Calculations with PET-MAD-S 1.6 in UPET 0.3.1, made one candidate at a time, are used to find which of 17 crystals of space group Pmm2 reaches a mean nearest-neighbour distance of 2.04 Å, within 0.04 Å.

What we do know beforehand is the mean atomic mass of every candidate, as follows.

| candidate | mean atomic mass (u) |
|---|---|
| TiTaVMoSi8 | 50 |
| ZnGeSeS | 62 |
| CsLuTeSe | 129 |
| Sr2Li2AsP | 49 |
| KYPt2Bi2 | 156 |
| Ta5NbPtIr | 173 |
| Ti2TaNbSi4 | 60 |
| TiWN2 | 65 |
| HfTiWMoSi4 | 77 |
| AlIn3SbP3 | 73 |
| Al4SbAs2P | 51 |
| Pb4Te2SeS | 149 |
| ZrTiPb2O6 | 65 |
| Zr3Ag3Hg2 | 125 |
| ZnGeCS | 46 |
| ZrHfSiGe | 93 |
| ZnCdTe2 | 108 |

The choice is guided by what earlier results show for crystals of space group Pmm2: those with a higher mean atomic mass mostly also have a larger mean nearest-neighbour distance. Beginning with ZnCdTe2, we obtain a mean nearest-neighbour distance of 2.72 Å. That is too high, so the next candidate should have a lower mean atomic mass: ZnGeCS, with 46 u. It gives 2.06 Å. This is the crystal being sought, so the search ends here.